For LaH2F (P6/mmm) we seek the strain along [11-20] under uniaxial stress that brings its uniaxial stress to 1.899 GPa, allowing a tolerance of 0.200 GPa. The calculations are run with MS2 in GPAW 26.7.0. The settings at which a run can be made are -2, -1, +1 and +2 %, and none besides.

The first run, at -1 %, gives -1.024 GPa. It is known that more stretching needs more tensile stress. With the present result too low, that points us towards +2 %, and the calculation there gives 1.990 GPa. That result is close enough to the target of 1.899 GPa, and the search ends after two runs.